Strain normal to the plane of Ti3VSi2Ge2 (Pm) as a function of biaxial strain in the (010) plane

For Ti3VSi2Ge2 (Pm), we look for the biaxial strain in the (010) plane that brings the strain normal to the plane to 2.821 %, to within 0.300 %, using SevenNet-0 calculations in SevenNet. The available settings are limited to -2.4, -1.2, +1.2 and +2.4 %.

We start at −1.2 %, which gives 1.453 %. −2.4 % comes next, because the value is too low and a crystal that is stretched in a plane usually gets thinner across it. This run gives 2.909 %. This result is within tolerance, and the search is done.